Which of these 9 crystals that contain zinc has a band gap of 1.62 eV, within 0.09 eV? We find out by running PBE in GPAW on one candidate at a time. We don't relax the structures in these runs. That step uses PBEsol, a different method, and happens first.

We already know the mean atomic mass of every candidate, so we list it here:

| candidate | mean atomic mass (u) |
|---|---|
| Rb3ZnCl5 (I4/mcm) | 55.45 |
| ZnS (P3m1) | 48.72 |
| MgZn4Cd3O8 (P3m1) | 46.94 |
| Zn3Se2S (I-4m2) | 64.36 |
| ZnAu2GeS4 (I-42m) | 82.52 |
| VZnAs (C2) | 63.75 |
| ZnPt (NiAs type) | 130.23 |
| Zn3CdTe2S2 (Amm2) | 78.48 |
| Zn2CrAu (P4/mmm) | 94.93 |

Earlier results for crystals that contain zinc show that those with a higher mean atomic mass mostly have a smaller band gap. We use that to pick which candidate to try.

First up is ZnPt. It comes out at 0.00 eV.

That lands too low. We choose Zn2CrAu, which has a lower mean atomic mass of 94.93 u, and get 0.00 eV.

Too low. We move to a lower mean atomic mass and take Zn3Se2S, whose mean atomic mass is 64.36 u. It gives 1.56 eV.

That is the one we want, so we stop the search after three runs.